Finding a suitable maximum gap near the Fermi level among point defects in crystals that contain mercury

One by one, 11 point defects in crystals that contain mercury are calculated with PBE in VASP, with the goal of finding a maximum gap near the Fermi level of 1.25 eV within 0.04 eV. As a starting point, the following table gives the change in volume per atom of each candidate, taken from earlier calculations.

| candidate | crystal structure | defect | change in volume (%) |
|---|---|---|---|
| Zn2Cd2HgS5 | R3m | Te-doped, cell of 30 atoms | 2.4 |
| ZnCd2HgTe4 | I-4 | Bi-doped, cell of 32 atoms | 2.6 |
| Be3HgS4 | Cm | 8.33% Ga | 3.1 |
| CuHgSBr | Pmma | 25% Se | −0.5 |
| Cd2HgSeS2 | P3m1 | Al-doped, cell of 24 atoms | −1.0 |
| Cd3HgSe2S2 | Pmm2 | P-doped, cell of 32 atoms | −1.0 |
| HgWTeO6 | P-42_1m | V-doped, cell of 36 atoms | 4.3 |
| Zn5HgSe3S3 | P3m1 | P-doped, cell of 36 atoms | −0.1 |
| HgSb2O6 | P-31m | Si-doped, cell of 27 atoms | −4.6 |
| Zn5Hg3S8 | P3m1 | Pb-doped, cell of 48 atoms | 1.1 |
| ZnHgS2 | Cm | Mg-doped, cell of 36 atoms | −0.8 |

Earlier results give a useful pointer here: among point defects in crystals that contain mercury, those with a larger change in volume per atom tend, in most cases, to have a larger maximum gap near the Fermi level as well.

We begin with Si-doped HgSb2O6, for which the calculation gives 0.68 eV.

This is too low, so a crystal with a larger change in volume per atom is chosen next: Al-doped Cd2HgSeS2, with a change in volume per atom of −1.0 %. It gives 0.36 eV.

The value for Al-doped Cd2HgSeS2 went away from the target rather than toward it. Clearly the change in volume per atom is not the whole story, and the search continues. Since the value is too low, we move to a crystal with a larger change in volume per atom, namely V-doped HgWTeO6 at 4.3 %. Its result is 1.81 eV.

Fitting a straight line to the last two results places the target at a change in volume per atom of about 2.3 %. Among those left, Te-doped Zn2Cd2HgS5 with 2.4 % comes closest, and the calculation returns 0.66 eV.

A linear estimate from the last two results suggests a change in volume per atom near 3.4 %. The closest remaining candidate is Be3HgS4 with 8.33% Ga, with 3.1 %, which yields 1.26 eV.

That crystal meets the target within the tolerance, so the search concludes here, having taken five runs.